### Searching crystals of space group R3 for a wanted maximum zone-centre phonon frequency without LO shift

The task is to find, among 12 crystals of space group R3, a crystal whose maximum zone-centre phonon frequency without LO shift is 423.04 cm⁻¹ to within 30.00 cm⁻¹. The maximum zone-centre phonon frequency without LO shift is computed with PET-MAD-S 1.6+D3(BJ) in UPET, one crystal after another.

From earlier calculations we have the following values of bulk modulus for the candidates.

```
candidate,bulk modulus (GPa)
Sc3Ga3WO12,164
InSbI6,13
Li2BiSbO6,130
TiPbCl6,14
Sn3Se4S2,38
NaLiZrMoO6,95
BiSbI6,12
Ga3In3WO12,167
Al3Ga3WO12,228
Si3Ge3N8,247
Ru4Ge3Sn,156
NaLiHfMoO6,99
```

Earlier results for crystals of space group R3 show that those with a higher bulk modulus mostly have a higher maximum zone-centre phonon frequency without LO shift. We use this to decide which candidate to try next. The first candidate is NaLiHfMoO6, and its maximum zone-centre phonon frequency without LO shift comes out as 890.30 cm⁻¹. That is too high, so the next candidate has a lower bulk modulus: BiSbI6, with 12 GPa. It gives 153.98 cm⁻¹. From the last two results, a linear estimate gives a bulk modulus of about 44 GPa. Among the crystals not yet calculated, Sn3Se4S2 is closest with 38 GPa. Its result is 310.91 cm⁻¹. With the value too low, the next choice is NaLiZrMoO6, which has a higher bulk modulus of 95 GPa and gives 884.46 cm⁻¹. The search ends here without a match. From the results so far and the rule we used to guide the search, the crystal we want should have a bulk modulus between 38 GPa and 95 GPa, but none of the untried candidates falls in that range. The closest result was that of Sn3Se4S2, at 310.91 cm⁻¹.